Among 14 crystals that contain magnesium, a crystal with a band gap of 1.099 eV is sought, within a tolerance of 0.100 eV. Each candidate is calculated in turn, with PBEsol in GPAW 26.7.0. Earlier calculations provide the formation energy for every candidate, as given in the following table.

```
candidate,structure,formation energy (eV/atom)
Mg6Te5Se,P3m1,-0.873
Mg3Cd4HgSe4S4,P3m1,-0.809
MgTiO3,cubic perovskite,-2.577
Y2MgGe2,P4/mbm,-0.857
LuYMgOs,F-43m,-0.127
Mg3Ge,P6_3/m,-0.090
Mg3ZnS4,Cm,-1.268
Ca7MgC16,Fmmm,0.173
Mg3Zn5SeS7,P3m1,-1.016
Mg2ZnAs2,P3m1,-0.462
Mg2Sn2SeS3,Cm,-0.880
Mg2GeO4,I-42d,-2.318
MgZn3Cd2O6,R3,-1.483
Mg3Te2Se,I-4m2,-0.936
```

Earlier results for crystals that contain magnesium show that those with a higher formation energy mostly have a smaller band gap. This trend guides the choice of candidates here.

The first calculation, for Mg3Ge, yielded 0.000 eV.

The value lies below the target. The next calculation was for Mg3Te2Se, which has a lower formation energy (-0.936 eV/atom), and the result was 2.107 eV.

A linear estimate from the last two results placed the target at a formation energy of about -0.531 eV/atom. The nearest candidate left was Mg2ZnAs2 (-0.462 eV/atom), which gave 0.458 eV.

The straight line through the two latest results met the target at a formation energy of about -0.646 eV/atom, and Mg3Cd4HgSe4S4, at -0.809 eV/atom, was the nearest candidate left. It gave 1.168 eV.

This identifies the crystal in question, and no further candidates were examined.